At which pressure does the lattice parameter c of NaH2ClO (Cmcm) reach 8.128 Å, within 0.020 Å? Calculations with PET-OMat-S in UPET 0.3.1 answer this question. Runs are restricted to 0, 1.5, 3 and 4.5 GPa, and no intermediate settings can be computed.

At 0 GPa, the first run gives 8.404 Å.
It is known that pressure usually shortens the lattice parameters. As the current value is too high, the next setting is 3 GPa, and it gives 8.178 Å.
The last step went the right way but not far enough, so the next run is at 4.5 GPa, further on. It gives 8.096 Å.
Here no available setting meets the tolerance. The target of 8.128 Å falls between the results for the adjacent settings 3 GPa and 4.5 GPa. The closest result is 8.096 Å, from 4.5 GPa. On a straight line between the two, the target would lie at about 3.9 GPa.